In this part we want to find the biaxial strain in the (001) plane at which the band gap of Si5GeN8 (Pm) reaches 4.294 eV, within 0.020 eV. To answer this we ran calculations with r2SCAN in VASP. The structures we used were relaxed beforehand with a different method, PBE. Our choice was restricted to the settings we could actually run, which were -1.5, -0.75, 0, +0.75 and +1.5 %.

We started at −0.75 % and got 4.522 eV. This is higher than we want, and we need a second point to see which way to go. At +0.75 % we get 4.341 eV. Since the last step helped but did not reach the target, we continued to +1.5 %, which gives 4.223 eV. So the search ends without a match. The results for the neighbouring settings +0.75 % and +1.5 % bracket 4.294 eV, but both are outside the tolerance. We report +0.75 %, which is closest with 4.341 eV. A straight-line estimate between the two gives about +1.05 %.